Using MACE-MPA-0 in MACE 0.3.16, I compute the Young's modulus of one candidate after another among 9 crystals of space group I4/mmm that contain germanium until one is at 73.30 GPa to within 6.00 GPa. Earlier calculations give the following volumes per atom for the candidates:

```
candidate      volume per atom (Å³)
Sc2Ga4FeGe2                    17.5
Ba2CaGe4PbO12                  12.0
Co2Si2Ge                       14.0
SrGe4                          23.3
ZrTiGe                         18.5
Ni3Pt5Si8Ge8                   16.6
NbGe2                          16.7
TiTaGe                         17.3
TiVGe                          15.1
```

Among crystals of space group I4/mmm that contain germanium, a larger volume per atom has mostly gone with a lower Young's modulus in earlier results, so I let that guide the choice.

Starting with NbGe2, I get a Young's modulus of 221.53 GPa. To bring the value down I chose SrGe4, whose volume per atom of 23.3 Å³ is larger. Its result is 25.57 GPa. To bring the value up I chose ZrTiGe, whose volume per atom of 18.5 Å³ is smaller. Its result is 147.12 GPa. Stopping the search. By the guiding rule and what I have computed, the volume per atom of the crystal I am after should sit between 18.5 Å³ and 23.3 Å³. None of the remaining candidates lies there. Closest so far: SrGe4, at 25.57 GPa.